The task is to find a crystal with a density of 18.42 g/cm³, within 0.50 g/cm³, among 16 crystals that contain gold. The density of each candidate is computed separately with BEEF-vdW in VASP. For all candidates, the mean atomic mass is available beforehand:

| candidate | structure | mean atomic mass (u) |
|---|---|---|
| NiAu | CsCl type | 127.83 |
| ScAuSe2 | R-3m | 99.97 |
| NbAu2 | I4/mmm | 162.28 |
| AuPd | CsCl type | 151.69 |
| HfAu2 | I4/mmm | 190.81 |
| GaAuS2 | I-42d | 82.70 |
| CdAu2GeS4 | Amm2 | 88.40 |
| Au3Pt | Cu3Au type | 196.50 |
| Au4TeSe5 | I4/m | 131.03 |
| Cu2AuPd6Sn3 | Pmmm | 109.89 |
| AuPd3 | I4/mmm | 129.06 |
| AuPt | CsCl type | 196.03 |
| YAu2 | I4/mmm | 160.95 |
| ScAuO2 | R-3m | 68.48 |
| ScAuTe2 | R-3m | 124.28 |
| AgAuBi8 | C222 | 197.67 |

For crystals that contain gold, earlier results indicate that the density is mostly higher where the mean atomic mass is higher. The choice of candidates follows this trend. The first candidate is ScAuSe2. Its density comes out as 6.10 g/cm³. The result falls short of the target. We therefore choose Au3Pt, whose mean atomic mass is higher (196.50 u), and obtain 18.25 g/cm³. This is the required crystal. The search took two runs.